Which of 9 crystals that contain sulfur has an effective hole mass of 0.49 mₑ, within 0.01 mₑ? The effective hole mass is calculated for one candidate at a time, with PBEsol+D3 in GPAW. The geometries were taken from an earlier relaxation with r2SCAN+D3(BJ). The minimum direct gap of each candidate, known from earlier calculations, is listed in the following table.

| candidate | structure | minimum direct gap (eV) |
|---|---|---|
| H16C11S2 | P-1 | 1.780 |
| Ga7InSe7S | P3m1 | 0.810 |
| Ga4In4Se7S | P3m1 | 0.468 |
| In4SeS3 | P1 | 1.456 |
| Ga4Se3S | P3m1 | 0.888 |
| Al4Se3S | P3m1 | 2.024 |
| Ga2TeS | R3m | 0.656 |
| Ga4Se3S | Cm | 1.052 |
| ZnPS3 | C2/m | 2.443 |

Earlier results for crystals that contain sulfur show that those with a larger minimum direct gap mostly have a larger effective hole mass. This was used to guide the choice of candidates.

For the first candidate, Ga7InSe7S, a value of 0.26 mₑ is found. A crystal with a larger minimum direct gap is required, as the last value is too low. Ga4Se3S (Cm), whose minimum direct gap is 1.052 eV, yields 0.30 mₑ. A straight line through the last two results puts the target at a minimum direct gap of about 2.202 eV. Of the remaining candidates, Al4Se3S comes closest (2.024 eV), and it gives 0.49 mₑ. The target of 0.49 mₑ is matched within the tolerance by this crystal, and the search was closed after three runs.